Reaching a target ionisation energy in Bi4Sb2Te9 (single layer) by adjusting the share of Te replaced by S

Which share of Te replaced by S gives Bi4Sb2Te9 (single layer) an ionisation energy of 5.13 eV, within 0.04 eV? Calculations with PBEsol, carried out in the unnamed plane-wave code, settle this. No settings other than 0, 22.2, 66.7, 88.9 and 100 % can be run.

Starting at 22.2 %, the calculation returns 5.27 eV. Since the value is too high and one run gives no trend, a further run follows at 88.9 %. It gives 5.88 eV. A linear estimate based on the two most recent runs gives about 7 %. The nearest setting available is 0 %, and the result there is 5.16 eV. The result lies within the tolerance. The setting 0 % gives 5.16 eV, which meets the target of 5.13 eV. In all, three runs were needed.

The following table summarizes every run in chronological order.

```
share replaced (%)  ionisation energy (eV)
22.2                                  5.27
88.9                                  5.88
0                                     5.16
```